This search runs through 8 crystals of three elements to find a shear modulus of 32 GPa, allowing 3 GPa. Calculations with SevenNet-0 in SevenNet are done for one crystal at a time.

Earlier calculations give the mean nearest-neighbour distance for every candidate. The values are as follows.

```
candidate  structure  mean nearest-neighbour distance (Å)
Zr3HfO8           P1                                2.103
Hf4CN3          C2/m                                2.264
ThRu2Ge2      I4/mmm                                2.631
ThZr2O6        P-31m                                2.152
BeGeN2         I-42d                                1.802
Si5Ge6C         P3m1                                2.316
Al2GaN3         P3m1                                1.915
Al3BiO6           R3                                1.934
```

For crystals of three elements, earlier results indicate that the shear modulus is mostly lower where the mean nearest-neighbour distance is larger. This serves as a guide.

Starting with Zr3HfO8, the result is 81 GPa. The value lies above the target. Next comes Si5Ge6C, which has a larger mean nearest-neighbour distance, namely 2.316 Å, and gives 32 GPa. The calculation for Si5Ge6C gives 32 GPa, which meets the target.